We sought the biaxial strain in the (0001) plane at which the maximum zone-centre phonon frequency without LO shift of Ga2TeSe (R3m) reaches 309.76 cm⁻¹ to within 0.70 cm⁻¹, using LDA calculations in CP2K 2026.2. Runs are available at -3.6, -2.4, -1.2 and 0 % and at no other settings.

At 0 %, the initial run gave a value of 295.54 cm⁻¹.

The result at the limiting setting was too low, which left a single direction open for the search. The value obtained with −1.2 % was 300.33 cm⁻¹.

A linear estimate based on the last two runs places the target near −3.6 %. We therefore calculated at −3.6 %, the closest available setting, and obtained 309.63 cm⁻¹.

With this value inside the tolerance, the search was concluded.